The exercise asked at which thickness of a hydrogen-capped film with (10-10) faces the band gap of C (P6_3/mmc) reached 2.16 eV, within 0.02 eV. Calculations with PBE+D3(BJ) in VASP were used to answer it. The available settings were 4.3, 6.5, 8.7 and 10.8 Å, and no calculations were made between or beyond them.

The search started with a run at 6.5 Å, which gave 2.29 eV. The value was too high. Since one run could not tell us the direction, we tried 10.8 Å next and obtained 2.05 eV. With the target between the values at 6.5 Å and 10.8 Å, the next setting was 8.7 Å, in between. It gave 2.15 eV. This was within the tolerance of the target, and the search ended after three runs.